Among 11 crystals of four elements, the one with a band gap of 4.478 eV is to be found, to within 0.200 eV. The candidates are calculated one at a time in VASP 6.6.1 with HSE06. Before these calculations, the crystal structures had been relaxed with r2SCAN.

For all candidates, the mean atomic mass is known in advance. It is given in the table below.

| candidate | structure | mean atomic mass (u) |
|---|---|---|
| Ga3In3As5P | P1 | 79.93 |
| V4WMoO16 | C2 | 33.62 |
| ZrSi3Ge2N8 | Cc | 30.91 |
| Al2SnPbO6 | R3 | 47.59 |
| ZrHf2TiO8 | Cm | 52.01 |
| Ba2CoWO6 | Fm-3m | 61.34 |
| AlInAsP | R3m | 61.92 |
| Sn4PbTe4Se | I4/mmm | 127.14 |
| Al2Ga3In5Sb10 | Pm | 102.74 |
| GaCu2AgSe4 | I-42m | 77.57 |
| SnPb2Te2Se | Imm2 | 144.55 |

Among crystals of four elements, a higher mean atomic mass has mostly been found together with a smaller band gap in earlier results. The search is guided by this rule. The calculation is first made for V4WMoO16, giving 2.108 eV. A lower mean atomic mass should bring the value up, so ZrSi3Ge2N8 is chosen, with 30.91 u. Its result is 4.426 eV. This crystal is therefore the one that was looked for, and the search is complete.